Our task is to locate the share of Te replaced by S that brings the mean nearest-neighbour distance of In2TeSe (single layer) to 2.62 Å, within 0.01 Å, by means of PBE calculations in VASP. Only the settings 0, 33.3, 66.7 and 100 % may be used for runs. Intermediate values are not accessible.

The calculation at 66.7 %, our starting point, gives 2.65 Å. This is too high. With a single run the direction is not yet known, so a second run is made at 33.3 %. It gives 2.68 Å. Since the last step went the wrong way, we reverse direction and try 100 %. This gives 2.62 Å. This lies within the tolerance of the target, and the search ends here after three runs.